## Finding the shear strain between [100] and [010] that gives BaAg2SnS4 (I222) a set mean nearest-neighbour distance

SIESTA 5.4.2 calculations with revPBE guide the search. The target is a mean nearest-neighbour distance of 2.576 Å for BaAg2SnS4 (I222), within 0.001 Å. We vary the shear strain between [100] and [010]. Only a fixed set of settings is available: 0, +2.25, +4.5 and +6.75 %.

We start at 0 %. The result is 2.589 Å.
The first run used a setting at one end of the range and gave a value that is too high. Only settings on one side remain. The next run therefore uses +4.5 %, which gives 2.583 Å.
The value moves toward the target but stops short. We push on to +6.75 %. This gives 2.576 Å.
This lies within the tolerance of the target, so the search ends.